**Finding a crystal with a given band gap among crystals with the wurtzite structure**

Which of 8 crystals with the wurtzite structure has a band gap of 1.685 eV, within 0.070 eV? To answer this, the band gap of one candidate after another is calculated with PW91 in PySCF 2.15.1. All crystals were first relaxed with PBE, and the calculations were then performed on the relaxed structures.

The following table lists the candidates together with their known mean atomic mass.

```
candidate  mean atomic mass (u)
PtSi                        112
ZnS                          49
CdS                          72
NbN                          53
ZnSe                         72
GaN                          42
SiGe                         50
ZnTe                         96
```

Earlier results for crystals with the wurtzite structure show that those with a higher mean atomic mass mostly have a smaller band gap. This trend guides the choice of the next candidate. The search starts with CdS. Its calculated band gap is 1.046 eV. The result lies below the target, so the next choice is SiGe, with a lower mean atomic mass of 50 u. This gives 0.419 eV. Against the rule of thumb, SiGe gave a value further from the target. The mean atomic mass alone does not decide the outcome, and the search goes on. As the result falls short of the target, we turn to a crystal with a lower mean atomic mass, namely GaN (42 u), which yields 1.681 eV. That value is close enough to the target of 1.685 eV, so this crystal is the one sought.